Tuning the lattice parameter c of HfNiSi4 (P2/c) through the pressure

This search looks for the pressure that gives HfNiSi4 (P2/c) a lattice parameter c of 6.233 Å, within 0.010 Å. Each run is a calculation with PBEsol in VASP. The calculations could be run only at 0, 3, 6 and 12 GPa.

The search begins at 0 GPa, which gives 6.291 Å. The value stands too high at this point. Because pressure usually shortens the lattice parameters, the right move is clear. The search goes to 6 GPa. There it finds 6.168 Å. A straight line through the last two runs reaches the target at about 2.8 GPa. The nearest available setting is 3 GPa, which gives 6.228 Å. This result is close enough to the target of 6.233 Å. The search is over after three runs.